The task is to find, among 11 crystals with the half-Heusler structure, one whose Grüneisen parameter is 1.183 within 0.020. Calculations use PBEsol in Quantum ESPRESSO 7.5, one crystal at a time. Earlier calculations give the following Debye temperature for the candidates.

\begin{tabular}{lr}
\hline
candidate & elastic Debye temperature (K) \\
\hline
NaAlGe & 384.5 \\
LiAlGe & 490.5 \\
LiZnAs & 387.6 \\
LiMgAs & 428.4 \\
RbKTe & 131.7 \\
ScAuSn & 278.2 \\
TiPtGe & 326.4 \\
YZnPb & 163.7 \\
VRuSi & 327.1 \\
NbRuSb & 347.5 \\
MgPdSb & 267.2 \\
\hline
\end{tabular}

Earlier results for crystals with the half-Heusler structure show that those with a higher Debye temperature mostly have a smaller Grüneisen parameter. This guides the choice here.

For VRuSi, the first candidate, the result is 1.486. That is too high, so a crystal with a higher Debye temperature is next: LiMgAs, at 428.4 K. It gives 1.187. The match to 1.183 identifies this crystal as the one sought. Two runs were made in all.